Among 9 crystals of space group P6_3/mmc, a crystal with a density of 7.9 g/cm³ (tolerance 0.1 g/cm³) was sought. Each candidate was calculated in turn with PBE in VASP.

For all candidates, the mean atomic mass was available beforehand, as listed below.

| candidate | mean atomic mass (u) |
|---|---|
| YTiO3 | 37 |
| Cr2AlC | 36 |
| GdCuSb | 114 |
| GaN | 42 |
| CrSb | 87 |
| SrIn2As2 | 93 |
| HfFe2 | 97 |
| Ca2Sn | 66 |
| MgAg2Pb | 112 |

Among crystals of space group P6_3/mmc, earlier data showed mean atomic mass and density mostly rising together: a higher mean atomic mass usually meant a higher density. Candidates were picked accordingly.

YTiO3 was calculated first. Its density came out at 4.8 g/cm³. With the result too low, the search moved to a higher mean atomic mass: CrSb (87 u), which gave 5.6 g/cm³. The value was below the target. GdCuSb followed, with a higher mean atomic mass of 114 u, and yielded 8.3 g/cm³. A straight line through the last two results put the target at a mean atomic mass of about 110 u. Of the remaining candidates, MgAg2Pb came nearest (112 u) and gave 8.0 g/cm³. This crystal matched the requirement, and the search ended after four runs.